This search goes through 15 films that contain arsenic for an ionisation energy of 4.76 eV, within 0.04 eV. PBE calculations in the unnamed plane-wave code treat one candidate at a time. Earlier calculations give the band gap of each candidate:

```
candidate            crystal structure                     film  band gap (eV)
Ga3As2P(100)                     I-4m2                    8.0 Å            1.1
Al5GaAs6(10-10)                   P31m                   18.2 Å            1.3
Al2InAs3(010)                     Imm2                   12.4 Å            0.9
Ga2In2SbAsN2(11-20)                  –   7 Å, Sb at the surface            0.2
In5AsP4(100)                      Imm2                    4.2 Å            1.8
Al4Ga6Sb5As5(11-20)                  –   9 Å, As at the surface            0.7
AlGaBAs3(11-20)                   P3m1                    3.8 Å            1.6
Ga5Sb3As2(110)                       –  11 Å, As at the surface            0.4
CaLiAs(10-10)                    P-62m                    6.2 Å            0.6
AlGa2In2As5(11-20)                 R3m                    6.3 Å            0.5
Ga2InAs3(100)                     Imm2                    8.2 Å            1.0
Ca4LiGaAs4(010)                     Cm                    4.2 Å            1.0
Ga5As2P3(11-20)                    R3m                    4.0 Å            1.8
Al3AsN2(100)                      Imm2                    9.9 Å            1.4
BAs(110)                   zinc blende                    8.5 Å            0.5
```

Earlier results for films that contain arsenic show that those with a larger band gap mostly have a higher ionisation energy. This guides the choice of candidate. Starting with Ga3As2P(100) gives 5.05 eV. Since the value is too high, Al4Ga6Sb5As5(11-20) is tried next for its smaller band gap of 0.7 eV. It gives 4.83 eV. Linear estimate: a band gap of about 0.6 eV. Nearest remaining candidate: CaLiAs(10-10), at 0.6 eV. Result: 3.11 eV. The search for 4.76 eV ends without a match. Results so far and the search rule point to a band gap between 0.6 eV and 0.7 eV. None of the remaining candidates lies there. Of all three runs, the one for Al4Ga6Sb5As5(11-20) came closest, at 4.83 eV.